Finding the pressure that gives ScAl3O6 (P-3m1) the wanted mean nearest-neighbour distance

Problem: at which pressure does the mean nearest-neighbour distance of ScAl3O6 (P-3m1) reach 1.8856 Å, to within 0.0020 Å? We answer this with PBE calculations in VASP. Keep in mind that calculations are available only at 0, 4, 8 and 12 GPa, so the answer has to be one of these settings.

At 0 GPa, the first calculation yields 1.9089 Å.
So far the result is too high. Recall that pressure usually brings the atoms closer together. Following that, we try 8 GPa next and obtain 1.8845 Å.
This is within the tolerance, so the search stops here.
If we interpolate between the runs, we expect precisely 1.8856 Å at about 7.64 GPa.